The aim is to identify one of 9 crystals of space group C2 with an electronic permittivity of 10.594, accurate to 0.080, and r2SCAN calculations in the unnamed code are carried out candidate by candidate. As a starting point, the band gap of every candidate is available from earlier calculations, and these values are given in the following table.

| candidate | band gap (eV) |
|---|---|
| Sn2SeS3 | 2.13 |
| InPSe2S2 | 2.23 |
| Zn2Si2As3P | 1.43 |
| AlAgSiTe2Se2 | 2.01 |
| Ge3SnS8 | 2.65 |
| AlPSe2S2 | 2.08 |
| Ge3SnSe8 | 1.93 |
| Al2Cu2TeS3 | 1.62 |
| Ge3SnO8 | 3.52 |

Since earlier results for crystals of space group C2 show that those with a larger band gap mostly have a lower electronic permittivity, the band gap of each candidate offered a guide to where its electronic permittivity would lie. Calculated first, AlAgSiTe2Se2 has an electronic permittivity of 7.230. Since the target is undershot, the next candidate is Zn2Si2As3P, whose band gap is smaller at 1.43 eV, and it returns 10.587. As this result meets the target within the tolerance, this crystal is the one being looked for, and the search was complete after two runs.